### Finding the thickness of a film with (010) faces that gives TiSi (Cmmm) a chosen density of states near the Fermi level

Using FLEUR MaX-R8.1 with WC, we search for the thickness of a film with (010) faces at which TiSi (Cmmm) reaches a density of states near the Fermi level of 0.748 states/eV per atom, within 0.005 states/eV per atom. The crystal structures were relaxed beforehand with PBE, a different method from the one used for these values. Calculations are available only at the following settings: 6.3, 10.5, 14.6 and 18.8 Å.

A first run at 14.6 Å yields 0.689 states/eV per atom. The result is too low, but one run says nothing about the direction. A second run at 10.5 Å gives 0.751 states/eV per atom. This is within the tolerance of the target, so the search ends here.